At which biaxial strain in the (0001) plane does the volume per atom of ZrTiMn2O6 (R3) come to 10.712 Å³, within 0.020 Å³? This is determined by calculations with LDA in VASP. Only -1.5, -0.75, 0, +0.75 and +1.5 % are available as settings for the runs.

The first run, at 0 %, gives 10.789 Å³.

The result so far is too high, and stretching a crystal usually gives it more volume. On that basis the search continues with -0.75 %, which returns 10.711 Å³.

This agrees with the target within tolerance, which ends the search.